# Target maximum atomic spin moment for VCr2As2I2 (C2/m) and the biaxial strain in the (001) plane that yields it

Target: a maximum atomic spin moment of 2.975 μB for VCr2As2I2 (C2/m), within 0.004 μB. The biaxial strain in the (001) plane is varied. Runs use PBEsol in the unnamed code. Runs are available only at -1, 0, +1 and +2 %.

First run: 0 %, giving 2.925 μB. That is too low. One run does not show which way to go. A second run is made at -1 %. It gives 2.893 μB. By a straight line through the last two results, the target lies near +1.6 %. So the next run is at +2 %. It gives 2.974 μB. This is within the tolerance. The search ends.